Selection of a crystal by band gap from crystals that contain indium

The aim is to find, among 12 crystals that contain indium, one with a band gap of 1.70 eV, within 0.10 eV. Candidates are calculated one after the other with r2SCAN+D4 in the unnamed code.

Earlier calculations give the formation energy of each candidate:

| candidate | formation energy (eV/atom) |
|---|---|
| La2AlInO6 (R-3) | -3.22 |
| In2O3 (Ia-3) | -1.90 |
| InCuI4 (P2/m) | -0.64 |
| In2S3 (R-3c) | -0.83 |
| AlIn3O6 (Cm) | -2.10 |
| Al2In3As5 (I-4m2) | -0.45 |
| BeInN (P2_1/c) | -0.50 |
| Na3InO2 (Pmmm) | -1.04 |
| Zn2AlGa2InO8 (C2/m) | -2.18 |
| AlGa4InAs6 (R3) | -0.44 |
| Ga3InSe4 (P3m1) | -0.66 |
| AlGaIn2P4 (Cm) | -0.48 |

Among crystals that contain indium, a higher formation energy has mostly gone with a smaller band gap in earlier results. The search uses this as a guide.

The first candidate is Na3InO2. Its band gap comes out as 0.00 eV.

The result falls short of the target. Next comes Zn2AlGa2InO8, whose formation energy is lower at -2.18 eV/atom. Result: 2.97 eV.

Linear estimate from the last two results: a formation energy of about -1.69 eV/atom. The closest remaining candidate is In2O3, at -1.90 eV/atom. Result: 1.69 eV.

The search ends with this crystal.